The share of Ga replaced by Al giving Ga3Sb3As4P2 (Cm) a lattice parameter a of 15.2699 Å (within 0.0030 Å) is sought. Each run uses PBEsol in VASP. Runs are available only at 0, 33.3, 66.7 and 100 %.

First run at 0 % gives 15.2315 Å. Result of the first run is below the target. That run already sat at the limit of the range, so the search can only move one way. 66.7 % gives 15.2696 Å. That meets the tolerance. No further runs needed.